Which of 13 crystals of four elements has an effective hole mass of 1.58 mₑ, within 0.05 mₑ? Candidates were calculated one at a time using r2SCAN in VASP. Values of band gap for all candidates, taken from previous calculations, were as follows.

```
candidate            band gap (eV)
Cd6Te3SeS2 (Cm)                0.9
Ga4CdSb4S (R3m)                0.4
Ta2PbBi2O9 (I4/mmm)            2.2
Sc2Al2In3N7 (R3m)              2.2
K4Ag2AsP (Amm2)                1.5
MgZnHgTe3 (Imm2)               1.1
ZnCd2HgS4 (Cm)                 1.2
YScGaN3 (Imm2)                 1.4
YSc4GaN6 (P2/m)                0.7
ZnCd5SeS5 (Cm)                 1.5
Ba2RuBiO6 (Fm-3m)              0.7
KYHf2O6 (P4/mmm)               3.7
Cd2Pb3Te4Se (Cm)               0.3
```

The choice was guided by earlier results for crystals of four elements, among which a larger band gap mostly went with a larger effective hole mass.

Run one was done for YSc4GaN6 and gave 0.40 mₑ.

Since the value fell short of the target, Ta2PbBi2O9 was chosen for its larger band gap of 2.2 eV. The result was 0.84 mₑ.

With the result too low, the search moved to a larger band gap: KYHf2O6 (3.7 eV), which gave 1.57 mₑ.

This crystal fulfilled the target, 1.58 mₑ, and the search ended after three runs.